The aim was to find the pressure at which the minimum direct gap of MgCdSeS (P3m1) reached 3.00 eV, within 0.02 eV. This was answered with HSE06@PBE calculations in GPAW. The structures used here came from an earlier relaxation with PBEsol. Runs were possible only at the following settings: 0, 1.5, 3 and 6 GPa.

A first run at 0 GPa gave 2.66 eV. With the first run already at the end of the available settings and its result too low, only one side was left to search. The run at 1.5 GPa followed and gave 2.75 eV. The last two runs, joined by a straight line, met the target near 5.7 GPa. The next run used 6 GPa, as near as was available, and gave 2.99 eV. The result fell within the tolerance, and no further runs were needed.